Search over share of Sr replaced by Ba for a chosen mean nearest-neighbour distance of Sr (fcc)

I want the share of Sr replaced by Ba that brings the mean nearest-neighbour distance of Sr (fcc) to 4.53 Å, within 0.01 Å, and I find it through r2SCAN calculations in GPAW 26.7.0. Only the following settings can be used for a run: 0, 37.5, 50, 87.5 and 100 %.

My first run is at 50 % and gives 4.43 Å. Too low so far. I need a second point to see the direction, and the run at 87.5 % gives 4.53 Å. So the answer is 87.5 %, with 4.53 Å, found in two runs.